Using SCAN in VASP, I calculate the density of one candidate at a time until one of 17 crystals that contain silicon reaches 4.785 g/cm³, within 0.400 g/cm³. The mean atomic mass of each candidate is already known and is listed below.

| candidate | structure | mean atomic mass (u) |
|---|---|---|
| TaWSi2Ge2 | P4mm | 94.37 |
| SiC | wurtzite | 20.05 |
| NiSi2 | fluorite | 38.29 |
| TaVSi2 | Pmmm | 72.02 |
| Si5C | P3m1 | 25.41 |
| Si3Ge5 | P-43m | 55.93 |
| TaWSiC | C2/m | 101.22 |
| WSi2 | I4/mmm | 80.00 |
| Ni3Si | Cu3Au type | 51.04 |
| Zr2HfMoSi4 | Pm | 71.15 |
| RuSi | NiAs type | 64.58 |
| Si3GeSnC3 | C2 | 38.95 |
| Si7Ge | P-43m | 33.65 |
| Mg4SiGeO8 | F-43m | 23.28 |
| HfVSi2 | Pmmm | 71.40 |
| CoNiIrSi6 | I4mm | 53.15 |
| Pt3Si2 | P-3m1 | 128.28 |

I choose the next candidate using a trend from earlier results: in crystals that contain silicon, a higher mean atomic mass mostly comes with a higher density.

1. First I calculate Si5C, which gives 2.530 g/cm³.
2. The value falls short of the target, so I move to Si3GeSnC3, whose mean atomic mass of 38.95 u is higher. The calculation gives 4.674 g/cm³.

This candidate is the one I wanted, found after two runs.